Among 10 crystals that contain gallium, one is sought whose formation energy equals -0.40 eV/atom within 0.03 eV/atom. The candidates are calculated one after the other with PET-MAD-S 1.6 in UPET.

Already known for all candidates is the mean atomic mass, listed in the table below.

```
candidate           mean atomic mass (u)
AlGaIn2N4 (P3m1)                    47.8
ZrGa (Pnma)                         80.5
Nb3Ga (Cu3Au type)                  87.1
Ga2InSbP2 (P3m1)                    73.0
Al2GaBSb4 (P3m1)                    77.7
Ga3AlAs4 (Amm2)                     67.0
Al2GaAsN2 (I-4m2)                   37.8
Sc2GaN3 (P-3m1)                     33.6
GaInCu2S4 (I-4)                     55.0
GaSb (rock salt)                    95.7
```

The choice is guided by earlier results for crystals that contain gallium: where the mean atomic mass is higher, the formation energy is mostly higher as well. The search begins with GaSb. Its formation energy is calculated to be 0.06 eV/atom. To lower the result, the search moves to a lower mean atomic mass: Ga2InSbP2, with 73.0 u, gives -0.26 eV/atom. The last two results suggest, by a linear estimate, a mean atomic mass of about 63.1 u. Ga3AlAs4 is closest among those left, at 67.0 u. It yields -0.49 eV/atom. Since the required mean atomic mass should lie between 67.0 u and 73.0 u, as the results and the guiding rule indicate, and since no untried candidate has a mean atomic mass in that interval, the search closes without a result. The closest value found was Ga3AlAs4's, -0.49 eV/atom.